Finding the biaxial strain in the (0001) plane that gives Al4C3 (R-3m) a target volume per atom

Problem: find the biaxial strain in the (0001) plane for which the volume per atom of Al4C3 (R-3m) is 12.286 Å³, within 0.050 Å³. Method: calculations with PET-MAD-S 1.6+D3(BJ), carried out in UPET. Keep in mind that the crystal can be computed at 0, +1.5, +3 and +4.5 % only.

Starting at 0 %, we obtain 11.385 Å³. The value so far is too low. Since stretching a crystal usually gives it more volume, the next setting to try is +1.5 %, which gives 11.690 Å³.

A linear estimate based on the last two runs gives about +4.4 %. Running at the nearest setting, +4.5 %, yields 12.305 Å³. No more runs are needed, since this result is within the tolerance of the target.